We require the biaxial strain in the (0001) plane that brings the maximum zone-centre phonon frequency without LO shift of BAs (P6_3/mmc) to 871.78 cm⁻¹ (tolerance 3.00 cm⁻¹). Runs were made with VASP at the r2SCAN+rVV10 level. Runs are limited to -1, -0.5, 0, +0.5 and +1 %, and no intermediate settings are available.

The initial run was made at −0.5 % and gave 855.08 cm⁻¹.
This is too low, and a single run does not show which way to go, so a second run was made at +0.5 %. It gives 822.37 cm⁻¹.
Drawing a straight line through the two most recent results puts the target near −1.01 %. At −1 %, the closest available setting, the result is 871.80 cm⁻¹.
This meets the target of 871.78 cm⁻¹ within tolerance. The search is complete after three runs.